Using VASP with PBEsol, 12 crystals that contain phosphorus are screened one at a time for an elastic constant C11 of 125.17 GPa, within 3.00 GPa. For each candidate, the volume per atom is already known from earlier calculations:

```json
[
  {"candidate": "In4AsP3 (I-42m)", "volume per atom (Å³)": 26.1},
  {"candidate": "BaPd2GeP (P4mm)", "volume per atom (Å³)": 19.7},
  {"candidate": "LuNiP (half-Heusler)", "volume per atom (Å³)": 16.2},
  {"candidate": "SrMg2AsP (P3m1)", "volume per atom (Å³)": 23.7},
  {"candidate": "CrP2 (P6/mmm)", "volume per atom (Å³)": 12.5},
  {"candidate": "Ga2InAs2P (I-4m2)", "volume per atom (Å³)": 23.5},
  {"candidate": "Al4SbAs2P (P3m1)", "volume per atom (Å³)": 23.8},
  {"candidate": "Ga3AsP2 (P3m1)", "volume per atom (Å³)": 20.9},
  {"candidate": "Be2SiSnP4 (I-4)", "volume per atom (Å³)": 18.0},
  {"candidate": "AlIn3P4 (I-42m)", "volume per atom (Å³)": 24.0},
  {"candidate": "AlGa3P4 (P-4m2)", "volume per atom (Å³)": 20.2},
  {"candidate": "Al4Sb2AsP (I-42m)", "volume per atom (Å³)": 25.3}
]
```

As earlier results for crystals that contain phosphorus show, a larger volume per atom usually means a lower elastic constant C11. Candidates are chosen with this in mind.

Starting with Al4Sb2AsP gives an elastic constant C11 of 96.25 GPa. Next, Ga3AsP2, picked for its smaller volume per atom of 20.9 Å³ because the last value was too low. It returns 154.58 GPa. From the last two results, a linear estimate calls for a volume per atom of roughly 23.1 Å³. Next is Ga2InAs2P, with 23.5 Å³, returning 126.27 GPa. At 126.27 GPa, Ga2InAs2P satisfies the target in three runs.